Which of these 9 films with (010) faces has an electron affinity of 3.247 eV, within 0.030 eV? We find out by calculating one candidate after another with PBEsol in GPAW.

From earlier calculations, the band gap of each candidate is already known:

\begin{tabular}{lrrr}
\hline
candidate & crystal structure & film & band gap (eV) \\
\hline
In3SbAsP(010) & Cm & 8.7 Å & 1.0 \\
Zn3SeS2(010) & Imm2 & 11.6 Å & 2.0 \\
InI(010) & Cmcm & 18.7 Å & 1.1 \\
Na2Ag3Cl5(010) & C2/m & 7.9 Å & 1.9 \\
Cd3Te2Se(010) & Imm2 & 13.5 Å & 1.1 \\
Y2HfSiO7(010) & Cm & 13.8 Å & 3.9 \\
Zn2SeS(010) & Cm & 9.7 Å & 2.2 \\
Li2ScBiS4(010) & C2/m & 7.6 Å & 2.3 \\
SiGe3H(010) & – & 13 Å, H-capped, H at the surface & 0.3 \\
\hline
\end{tabular}

Earlier results on films with (010) faces link the two properties. Where the band gap is larger, the electron affinity is mostly smaller, and this guides which candidate to try. In3SbAsP(010) first. Its electron affinity is 3.912 eV. Above target. Next is Na2Ag3Cl5(010), with a larger band gap of 1.9 eV. Result: 3.361 eV. The result is above the target, so we move to a larger band gap. Zn3SeS2(010) has 2.0 eV and gives 3.804 eV. The rule of thumb fails for Zn3SeS2(010): its result moves away from the target. The band gap is not the whole story, and we keep going. Since that is too high, we pick a crystal with a larger band gap, namely Li2ScBiS4(010) at 2.3 eV. It gives 3.244 eV. That fits, so the search stops with this crystal after four runs.